Screening crystals of space group Fd-3m by minimum direct gap

This exercise looks for a minimum direct gap of 5.647 eV, within 0.200 eV, among 13 crystals of space group Fd-3m. Candidates are run one after the other with GLLB-SC in GPAW 26.7.0. All structures had been relaxed beforehand with r2SCAN.

For guidance we use the mean atomic mass, which is known for all candidates:

```
candidate,mean atomic mass (u)
In2Ge2O7,44.3
TaAgO3,67.4
Si3N4,20.0
SnS2,60.9
Sn3N4,58.9
SiO2,20.0
CsGaO2,58.7
Ge3N4,39.1
TiO2,26.6
In2Sn2O7,52.6
SnO2,50.2
GeO2,34.9
Y2Hf2O7,58.8
```

Earlier results for crystals of space group Fd-3m show that those with a higher mean atomic mass mostly have a smaller minimum direct gap. This guides the choice of the next candidate.

First we calculate TaAgO3: the minimum direct gap is 3.152 eV.

The value is too low. SnO2, with a lower mean atomic mass of 50.2 u, comes next and gives 4.579 eV.

Drawing a straight line through the last two results gives a mean atomic mass of about 37.3 u for the target. Next, then, is Ge3N4 (39.1 u), with 3.578 eV.

With Ge3N4 the result got worse, contrary to the rule of thumb. This shows that the mean atomic mass is only a rough guide. We continue. Since the value is below the target, the next choice is TiO2, whose mean atomic mass is lower at 26.6 u. The result is 5.715 eV.

This crystal meets the target of 5.647 eV, and the search stops here.